This search looks among 11 crystals of space group C2 for a Debye temperature of 146 K within 10 K. Each candidate is calculated in turn with PET-MAD-S 1.6+D3(BJ) in UPET.

Known values of mean atomic mass for the candidates are collected below.

<table>
<tr><th>candidate</th><th>mean atomic mass (u)</th></tr>
<tr><td>AlGa3In2P6</td><td>54</td></tr>
<tr><td>Cd2CuAg3Ge2Te8</td><td>111</td></tr>
<tr><td>In2Ag2Te3Se</td><td>113</td></tr>
<tr><td>Si3Ge3N8</td><td>30</td></tr>
<tr><td>Ga3In2N5</td><td>51</td></tr>
<tr><td>Cd2Cu3AgGe2Te8</td><td>106</td></tr>
<tr><td>Nb4As3P</td><td>78</td></tr>
<tr><td>Hf3Ge3N8</td><td>62</td></tr>
<tr><td>Ga3In2P5</td><td>59</td></tr>
<tr><td>Mg2Cd3HgTe6</td><td>113</td></tr>
<tr><td>Ga3In2As5</td><td>81</td></tr>
</table>

For crystals of space group C2, earlier results indicate that Debye temperature mostly falls where mean atomic mass is higher. The search uses this to pick candidates.

For the first candidate, Ga3In2N5, the Debye temperature comes out at 504 K. Too high. Next is Cd2CuAg3Ge2Te8, whose mean atomic mass of 111 u is higher, with a result of 164 K. Since the result is too high, In2Ag2Te3Se is chosen next for its higher mean atomic mass of 113 u, and it gives 150 K. The search is complete after three runs, since this crystal meets the target.